Locating a target value of formation energy among crystals of space group Pmmm

The aim of this search is to identify, among 8 crystals of space group Pmmm, one whose formation energy equals −0.19 eV/atom to within 0.02 eV/atom. Each candidate was calculated individually with VASP 6.6.1 at the optB86b-vdW level. The mean atomic mass of each candidate is already known and is listed below.

```
candidate,mean atomic mass (u)
NiCuPdSn,86.84
VNi4Mo,63.61
NiPdPtRu,115.32
HfTiSiGe,81.77
CoNiPdPt,104.78
Ti3TaSi4,54.61
MnNiPdPt,103.78
FeNiPdPt,104.01
```

Earlier results for crystals of space group Pmmm show that those with a higher mean atomic mass mostly have a higher formation energy, and this trend was used to guide the choice of candidates.

1. For Ti3TaSi4, taken first, the result is −0.47 eV/atom.
2. As the result falls short of the target, we turned to HfTiSiGe, whose mean atomic mass is higher (81.77 u). The calculated value is −0.48 eV/atom.
3. Contrary to the expected trend, HfTiSiGe moves the result away from the target, so the mean atomic mass cannot be the sole guide. Being below the target, this result points to a higher mean atomic mass. NiPdPtRu, with 115.32 u, was therefore calculated next and gives 0.13 eV/atom.
4. From the last two results, a linear estimate gives a mean atomic mass of approximately 97.72 u. Among the candidates not yet calculated, MnNiPdPt (103.78 u) is nearest, and its value is −0.20 eV/atom.

This crystal meets the requirement, and no further candidates were examined.